To find the biaxial strain in the (001) plane at which C (diamond) has an in-plane stress of 24.99 GPa within 3.00 GPa, runs at several settings are calculated with PBE+D3 in SIESTA 5.4.2. Calculations are available only at -2.4, -1.2, +1.2 and +2.4 %.

The first run, at -1.2 %, gives -13.94 GPa. So far the value is too low. It is known that more stretching needs more tensile stress, and this points to +1.2 % as the next setting. The calculation there gives 12.79 GPa.

On a straight line through the last two runs, the target falls at roughly +2.3 %. The next run is therefore at +2.4 %, which gives 24.43 GPa. That is close enough to the target of 24.99 GPa, and the search stops here.